Calculations with PBE in VASP 6.6.1 are used to search 10 crystals of space group I4/mmm that contain nitrogen for one with a minimum optical phonon frequency of 171 cm⁻¹, within 3 cm⁻¹. Only one candidate is calculated at a time.

The table below lists the bulk modulus of the candidates, taken from earlier calculations.

| candidate | bulk modulus (GPa) |
|---|---|
| HfTi2CN2 | 257 |
| TiNb2N3 | 299 |
| Zr3CN2 | 240 |
| Sc4InN5 | 189 |
| Zr5CN4 | 244 |
| Y2Sc2InN5 | 166 |
| Zr2HfN3 | 255 |
| Y2Sc3N5 | 175 |
| HfTi2N3 | 262 |
| Sc2InN3 | 186 |

Earlier results for crystals of space group I4/mmm that contain nitrogen show a tendency for a higher bulk modulus to go with a higher minimum optical phonon frequency, and this tendency guides the search.

1. The first candidate chosen is HfTi2CN2. Its minimum optical phonon frequency is calculated as 183 cm⁻¹.
2. Since the result exceeds the target, the next candidate should have a lower bulk modulus. Zr3CN2 is chosen (240 GPa), and 171 cm⁻¹ is obtained.

This crystal is therefore the one sought, and the search is ended.